## Finding a target volume per atom among crystals that contain gallium

The task: find, among 12 crystals that contain gallium, a crystal whose volume per atom equals 27.516 Å³ to within 0.700 Å³. rev-vdW-DF2 calculations in VASP handle one candidate at a time.

The mean atomic mass is known beforehand for every candidate, as the table shows.

| candidate | mean atomic mass (u) |
|---|---|
| Ga4Te2SeS (Cm) | 81 |
| MgGa3 (Cu3Au type) | 58 |
| TiGa (CsCl type) | 59 |
| Ga2BiBr (P-6m2) | 107 |
| GaMo2C (P6_3/mmc) | 68 |
| Ga3In5Te8 (P3m1) | 113 |
| GaSBr (Pmmn) | 61 |
| AlGaSbP (R3m) | 62 |
| GaS (P6_3/mmc) | 51 |
| Ga3In3Se4S2 (Cm) | 78 |
| GaInSe2 (P6_3mc) | 86 |
| GaB3AsN3 (Cm) | 27 |

Among crystals that contain gallium, a higher mean atomic mass mostly goes with a larger volume per atom, according to earlier results. This guides our choice of candidates. We start with Ga3In3Se4S2, which gives 26.451 Å³. That is too low, so we take a crystal with a higher mean atomic mass: GaInSe2, with 86 u. It gives 27.426 Å³. This meets the target 27.516 Å³, so this crystal is the one we look for. The search ends after two runs.